Here is how I looked for the biaxial strain in the (001) plane that brings the minimum optical phonon frequency of Al2NiCu (P4/mmm) to 143.62 cm⁻¹, within 0.60 cm⁻¹. All runs used PBE in VASP 6.6.1. Keep in mind that the calculations can only be done at 0, +1.5, +3 and +4.5 %.

The first run, at 0 %, gave 145.35 cm⁻¹.

After the first result came back too high at an end of the range, the search could only go one way. +1.5 % was next in line and returned 142.48 cm⁻¹. Neither of the adjacent settings 0 % and +1.5 % gets within the tolerance, although 143.62 cm⁻¹ lies between what they give. The best of them is +1.5 %, with 142.48 cm⁻¹. By linear interpolation the target would be reached at about +0.9 %, which is not one of the available settings.